### Pt2SiGe (Pmn2_1): volume per atom against strain along [010] under uniaxial stress

Runs with PET-OMat-S in UPET are used to find the strain along [010] under uniaxial stress at which Pt2SiGe (Pmn2_1) reaches a volume per atom of 16.112 Å³. A deviation of up to 0.005 Å³ is accepted. Runs are possible only at -1.5, -0.75, 0, +0.75 and +1.5 %.

A run at -1.5 % comes first. It gives 16.010 Å³.

The value so far is too low. We know that stretching a crystal usually gives it more volume. This points to -0.75 % as the next setting. It gives 16.034 Å³.

By a linear estimate, the target lies at about +1.69 %. The next run is at +1.5 %, the nearest available setting. It yields 16.114 Å³.

The result lies within the tolerance. No further runs are needed.

The table gives each run in the sequence in which it was done.

```
strain (%)  volume per atom (Å³)
-1.5                      16.010
-0.75                     16.034
1.5                       16.114
```